## Finding the pressure that gives NbSbO4 (Cmmm) the mean nearest-neighbour distance we want

Suppose we want the mean nearest-neighbour distance of NbSbO4 (Cmmm) to be 2.0402 Å, give or take 0.0010 Å. What pressure is needed? Calculations with PET-OMat-S, using UPET 0.3.1, will tell us. You cannot pick any setting you like, though. A run can be carried out at 0, 4, 8 and 12 GPa only.

At 0 GPa, the first run comes out at 2.0606 Å. So far the value is too high. Since pressure usually brings the atoms closer together, the next setting to try is 8 GPa, which gives 2.0401 Å. The result is close enough to the target value of 2.0402 Å, so no further runs are needed.